Finding a target elastic constant C12 among crystals that contain aluminium

Question: which of these 11 crystals that contain aluminium reaches an elastic constant C12 of 110.9 GPa, within 4.0 GPa? We answer it with PBEsol in the unnamed code, one candidate per run.

Earlier calculations give the volume per atom of each candidate. The table lists them.

```
candidate   structure  volume per atom (Å³)
ScAlAu         P6_3mc                 17.93
AlIn4P5           R3m                 24.35
AlIn3Sb3P         R3m                 30.62
Y2AlN3         P6_3mc                 15.32
AlHg2          I4/mmm                 20.62
Al5RhMo2       P4/mmm                 14.72
NbAlCO           P3m1                 12.42
AlGa3InAs5        R3m                 23.78
Al2Ni3Cu3       P-4m2                 11.37
Al3Mo2         I4/mmm                 15.12
AlGa5N6          P3m1                 11.22
```

Earlier results for crystals that contain aluminium show a pattern. Those with a larger volume per atom mostly have a lower elastic constant C12. This guides our choice.

1. The first candidate is Al3Mo2. The calculation gives 147.7 GPa.
2. The result is too high, so we go to a larger volume per atom. The next candidate is AlHg2 (volume per atom 20.62 Å³). We get 53.2 GPa.
3. A straight line through the last two results reaches the target at a volume per atom of about 17.26 Å³. The nearest remaining candidate is ScAlAu, with 17.93 Å³. We get 93.4 GPa.
4. From the last two points, a straight line suggests a volume per atom near 16.76 Å³. We take Y2AlN3, which has 15.32 Å³. The result is 110.4 GPa.

This matches the target of 110.9 GPa. The search ends here.